From a set of 12 crystals that contain tin, a crystal with a volume per atom of 22.45 Å³ is sought, with a tolerance of 0.70 Å³. The volume per atom is computed for one candidate at a time using PBEsol in VASP 6.6.1.

The table below gives the known mean atomic mass of every candidate.

\begin{tabular}{lrr}
\hline
candidate & structure & mean atomic mass (u) \\
\hline
Zn3SnO & Pm-3m & 66 \\
Ge3Sn5Te8 & R-3m & 115 \\
Cs8TiSn7I24 & P1 & 125 \\
Sn3Se & I4mm & 109 \\
Mn3Sn & P6\_3/mmc & 71 \\
Ni3Sn4 & C2/m & 93 \\
SnTe & R3m & 123 \\
Tl2SnS4 & C2/m & 94 \\
Ge31Sn & I-43m & 74 \\
Cu3Sn & Fm-3m & 77 \\
SnO2 & P6\_422 & 50 \\
GeSnH6 & I4/m & 25 \\
\hline
\end{tabular}

The selection of candidates is guided by earlier results for crystals that contain tin, in which a higher mean atomic mass mostly goes with a larger volume per atom.

The first candidate is GeSnH6, whose volume per atom comes out as 13.14 Å³. Since the result falls short of the target, the next candidate should have a higher mean atomic mass. SnO2, at 50 u, is selected and yields 22.77 Å³. This is the crystal that was sought, and the search concludes here.